The question here is at which strain along [001] under uniaxial stress the volume per atom of BaSrZr2O6 (Imm2) reaches 14.595 Å³, within 0.010 Å³. We answer it with PBE calculations in Quantum ESPRESSO. The choice is limited to -1.2, 0, +1.2 and +2.4 %. Runs at other settings are not possible.

The first run, at 0 %, gives 14.668 Å³. The result so far is too high, and stretching a crystal usually gives it more volume. On that basis the search continues with -1.2 %, which returns 14.591 Å³. This is within the tolerance, so the search ends here.